Search among crystals of space group P-62m that contain phosphorus for a target formation energy

Among 10 crystals of space group P-62m that contain phosphorus, a crystal is sought whose formation energy is −0.811 eV/atom, within 0.020 eV/atom. Each candidate is calculated in turn with PBE, using GPAW. From earlier calculations, the candidates have the following values of volume per atom.

<table>
<tr><th>candidate</th><th>volume per atom (Å³)</th></tr>
<tr><td>ZrNiP</td><td>14.38</td></tr>
<tr><td>MnCoP</td><td>11.38</td></tr>
<tr><td>MnNiP</td><td>11.47</td></tr>
<tr><td>Ni2P</td><td>11.22</td></tr>
<tr><td>Mg4PCl5</td><td>25.05</td></tr>
<tr><td>TiCrP</td><td>12.82</td></tr>
<tr><td>Mo4P2C</td><td>13.36</td></tr>
<tr><td>ZrCoP</td><td>14.05</td></tr>
<tr><td>Ti4P2C</td><td>13.73</td></tr>
<tr><td>ZrZnP</td><td>16.20</td></tr>
</table>

The choice is guided by earlier results for crystals of space group P-62m that contain phosphorus: in these, a larger volume per atom mostly accompanies a lower formation energy.

The calculation for MnNiP, the first candidate, gives a formation energy of −0.543 eV/atom.

As the value is above the target, ZrZnP is tried next, having a larger volume per atom (16.20 Å³). It yields −0.639 eV/atom.

A linear estimate places the target at a volume per atom of about 24.67 Å³. Among the remaining candidates, Mg4PCl5 is nearest with 25.05 Å³, and its result is −1.503 eV/atom.

The search ends here without a match. On the results so far and the rule guiding the search, the sought crystal should have a volume per atom between 16.20 Å³ and 25.05 Å³, but none of the untried candidates falls in that range. The nearest result was that of ZrZnP, at −0.639 eV/atom.